The formation energy of crystals that contain silicon and selection of a candidate with the target value

For a set of 8 crystals that contain silicon, a candidate with a formation energy of −2.0311 eV/atom, within 0.0700 eV/atom, was sought. The calculations were performed with VASP and PBEsol, one candidate at a time.

Earlier calculations provide the volume per atom for every candidate. These values are given below.

| candidate | structure | volume per atom (Å³) |
|---|---|---|
| CdSiSb2 | P4/mmm | 22.69 |
| Zn2SiO4 | spinel | 9.71 |
| MgZnSiO4 | Cm | 11.18 |
| TiSiGeO6 | P2 | 16.70 |
| SiGeS2O2 | C2 | 18.68 |
| TiCo6Si3Ge3 | P-6m2 | 11.91 |
| HfTi3Si4 | Pmc2_1 | 15.11 |
| Zr4Ag4Si3Ge5 | I4mm | 17.20 |

For crystals that contain silicon, earlier results indicate that the formation energy is mostly higher when the volume per atom is larger. This relation was applied in selecting the candidates.

For SiGeS2O2, the first candidate, the formation energy was calculated as −1.3447 eV/atom. Since the value exceeded the target, HfTi3Si4, with a smaller volume per atom of 15.11 Å³, was calculated next, yielding −0.8476 eV/atom. The result for HfTi3Si4 moved away from the target, contrary to the rule of thumb, which indicates that the volume per atom is not the only factor. The search was nevertheless continued. A crystal with a smaller volume per atom was required, since the result was too high. For Zn2SiO4, with 9.71 Å³, the calculation yielded −2.0143 eV/atom. This crystal is therefore the one that was sought, and the search was ended.